I looked for a formation energy of -1.13 eV/atom, within 0.05 eV/atom, among 11 crystals that contain silver. Each candidate was calculated in turn, using r2SCAN in the unnamed code.

These are the mean nearest-neighbour distances from earlier calculations, one per candidate.

| candidate | mean nearest-neighbour distance (Å) |
|---|---|
| LiAgO (I4/mmm) | 1.98 |
| In5Ag (P4/mmm) | 3.14 |
| Ti3Ag (P6_3/mmc) | 2.83 |
| GaAg6Sb (Pmm2) | 2.88 |
| Ni3Ag2Sn2 (Cm) | 2.52 |
| In8NiAg3 (P422) | 2.79 |
| VAg3O4 (I-42m) | 1.95 |
| AgMo3 (Cu3Au type) | 2.81 |
| InAg3O2 (Cmme) | 2.11 |
| AlGa2Ag3Se6 (C2) | 2.48 |
| GaCd2AgSe2S2 (Fmm2) | 2.42 |

Earlier results help here. For crystals that contain silver, those with a larger mean nearest-neighbour distance mostly show a higher formation energy. So the mean nearest-neighbour distance guides the search.

The first candidate was Ni3Ag2Sn2. Its formation energy came out at 0.09 eV/atom.

The value was too high, so the next candidate needed a smaller mean nearest-neighbour distance. LiAgO has 1.98 Å. Its result was -1.12 eV/atom.

This one fits, so I stopped here.